We seek the biaxial strain in the (0001) plane at which TaW2MoSe8 (P3m1) has a mean nearest-neighbour distance of 2.529 Å, to within 0.001 Å, and determine it with PBE+D3(BJ) calculations in VASP 6.6.1. We are restricted to the settings -3.6, -2.4, -1.2 and 0 %, since these are the only ones for which calculations can be run.

The search starts at -2.4 %, where the calculation gives 2.535 Å. The value so far is too high. Since stretching a crystal usually moves its atoms apart, the next setting lies on the side that corrects this, and it is -3.6 %. It gives 2.529 Å. That is within the tolerance, and the search stops here.